We look for the biaxial strain in the (0001) plane that gives SnS2 (CdI2 type) a minimum direct gap of 1.406 eV, to within 0.020 eV. Each run is a PBE+D3(BJ) calculation in Quantum ESPRESSO. The choice of settings is fixed. Calculations can be done at -1, -0.5, 0, +0.5 and +1 %, and at no other values.

We start at -0.5 %. The result is 1.821 eV.

That is too high. One run does not show which way to go. So a second run follows at 0 %. It gives 1.675 eV.

Next comes a linear estimate. The last two runs point to about +0.92 %. At +1 %, the closest setting, the result is 1.413 eV.

The result matches 1.406 eV within the tolerance. We stop here.

Here are the runs, in the order in which they were carried out.

| strain (%) | minimum direct gap (eV) |
|---|---|
| -0.5 | 1.821 |
| 0 | 1.675 |
| 1 | 1.413 |